Among 8 crystals that contain scandium, a crystal with an effective hole mass of 2.287 mₑ, within 0.070 mₑ, was sought. Candidates were calculated one after another using PBE in GPAW 26.7.0. Earlier calculations had already given band gap for every candidate. These values are listed below.

```
candidate,band gap (eV)
YScO3 (P2/m),3.5
LuScTa2O8 (P2),4.0
ScAlGa2N4 (P2/m),1.1
ScFe3O6 (R3),0.6
ScInSi2O7 (C2),3.5
Y3Sc2InN6 (P3m1),0.5
Sc3TaO7 (Cmmm),2.7
Sc2GeSe3S (Imm2),0.5
```

For crystals that contain scandium, earlier results indicated that effective hole mass mostly rose with band gap, with a larger band gap giving a larger effective hole mass. Candidates were chosen accordingly.

For the first candidate, ScAlGa2N4, the calculated effective hole mass was 0.585 mₑ.

The result was below the target, so the next candidate had a larger band gap. This was LuScTa2O8 (4.0 eV), which gave 2.239 mₑ.

With a result within the tolerance around the target of 2.287 mₑ, this crystal was taken as the match after two runs.